Which of 13 crystals of three elements has a density of 1.72 g/cm³, to within 0.40 g/cm³? The density is calculated with PBEsol in the unnamed plane-wave code, one candidate at a time.

The table lists the mean atomic mass of each candidate, which is already known.

| candidate | mean atomic mass (u) |
|---|---|
| TiHgPt2 (Heusler) | 159.65 |
| Ga2AsP (P2_1/m) | 61.34 |
| AlB2Sb3 (C222_1) | 68.98 |
| WSnO4 (I4_1md) | 61.09 |
| Ta6Si2Ge (P-62m) | 134.94 |
| CaGaN (P4/nmm) | 41.27 |
| TaNbAl6 (P4/mmm) | 54.47 |
| Ti3Ta3Si4 (Amm2) | 79.88 |
| ScIn5N6 (P3m1) | 58.59 |
| Ti2InB (P6_3/mmc) | 55.34 |
| TiSi3O8 (I-42d) | 21.68 |
| In2NiAu (C2/m) | 121.33 |
| GaAgTe2 (I4/mcm) | 108.20 |

In earlier results for crystals of three elements, the density was mostly higher where the mean atomic mass was higher. This rule, limited to crystals of three elements, informs the selection. For Ga2AsP, the first candidate, the density is 4.73 g/cm³. That is too high, so next comes a crystal with a lower mean atomic mass: TiSi3O8, at 21.68 u. It gives 1.94 g/cm³. TiSi3O8 meets the target with 1.94 g/cm³, after two runs.